## Finding the biaxial strain in the (0001) plane that gives Al3SbAs2 (P3m1) a set in-plane stress

At which biaxial strain in the (0001) plane would the in-plane stress of Al3SbAs2 (P3m1) come to 1.44 GPa, within 0.10 GPa? We answered this with LDA runs in GPAW 26.7.0. The search was limited to the settings for which runs were possible, namely -1, -0.5, +0.5 and +1 %.

At +0.5 %, the first result was 0.73 GPa.

+1 % came next and gave 1.44 GPa. It was chosen because the value had been too low and more stretching needs more tensile stress.

This met the target of 1.44 GPa within the tolerance after two runs in total.